# Finding the biaxial strain in the (0001) plane that gives ZnO (wurtzite) a chosen mean nearest-neighbour distance

We want the mean nearest-neighbour distance of ZnO (wurtzite) to come to 1.974 Å, give or take 0.001 Å, by changing the biaxial strain in the (0001) plane. Each run is a calculation with SevenNet-l3i5+D3(BJ) in SevenNet 0.13.0. Only the following settings are available for runs: -2.4, -1.6, -0.8 and 0 %.

The first run, at 0 %, gives 1.989 Å. The value so far is too high. Since stretching a crystal usually moves its atoms apart, the next setting should be -1.6 %. The run at -1.6 % gives 1.979 Å. Drawing a straight line through the last two results, we expect the target near -2.40 %. We run at -2.4 %, the closest setting available, and obtain 1.975 Å. This result is close enough to the target of 1.974 Å, and we stop here after three runs.